For NiPdSi2 (P2_1/m), the biaxial strain in the (001) plane is sought at which the density equals 6.888 g/cm³ within a tolerance of 0.005 g/cm³. The calculations are done with PBEsol in VASP 6.6.1. Calculations can be carried out only at the following settings: -1, -0.5, 0, +0.5 and +1 %.

The first run, at -1 %, gives 6.995 g/cm³. The result so far is too high, and since stretching a crystal usually lowers its density, the setting -0.5 % is the appropriate next step. It gives 6.968 g/cm³.

A linear estimate from the last two results places the target at about +0.98 %. The closest setting available, +1 %, gives 6.887 g/cm³. This result is acceptable within the tolerance, which ends the search.